Control of density in VN (NiAs type) by biaxial strain in the (0001) plane

We determine the biaxial strain in the (0001) plane at which the density of VN (NiAs type) reaches 6.35 g/cm³ to within 0.01 g/cm³, using r2SCAN calculations in VASP. The search is restricted to the discrete settings -3, -2, -1 and 0 %.

A first run is performed at 0 % and gives 6.26 g/cm³. The present value is too low. Because stretching a crystal usually lowers its density, the appropriate next setting is -2 %, and this yields 6.45 g/cm³. The last two runs, joined by a straight line, indicate a setting of about -0.9 %. The nearest available choice is -1 %, returning 6.35 g/cm³. The target is reproduced within the tolerance, and the search terminates at this point.